Screening crystals that contain zirconium for a given elastic constant C11

Question: which of 12 crystals that contain zirconium reaches an elastic constant C11 of 319 GPa, within 10 GPa? Candidates are taken one by one and calculated with SevenNet-0 in SevenNet 0.13.0. The table below collects the volume per atom for every candidate, as found in earlier calculations.

| candidate | structure | volume per atom (Å³) |
|---|---|---|
| Zr4Hf2B5C | P3m1 | 14.21 |
| MgZrNi2Sb2 | R3m | 19.17 |
| ZrCo2 | cubic Laves | 13.85 |
| Sc2Zr2O7 | Fd-3m | 12.48 |
| Zr4CrC2N3 | I4/mmm | 12.04 |
| SrZrTi2O6 | P4/mmm | 11.88 |
| ZrHfGe2 | P4/mmm | 20.45 |
| KLaZr2O6 | P4/mmm | 14.59 |
| ZrHfTaN3 | P3m1 | 11.58 |
| ZrHf2NbN4 | P4/mmm | 11.75 |
| ZrTiMoN3 | I4mm | 10.74 |
| Zr3VC4 | Pm-3m | 12.35 |

The choice is guided by a trend seen earlier for crystals that contain zirconium. Those with a larger volume per atom mostly show a lower elastic constant C11.

The search begins with MgZrNi2Sb2, whose elastic constant C11 is 146 GPa. Too low, so a smaller volume per atom is wanted next. Zr4Hf2B5C, with 14.21 Å³, gives 278 GPa. A linear estimate through the last two points gives a volume per atom of about 12.67 Å³. The remaining crystal closest to that is Sc2Zr2O7, at 12.48 Å³. It comes out at 314 GPa. The calculation for Sc2Zr2O7 gives 314 GPa, which meets the target. This took three runs.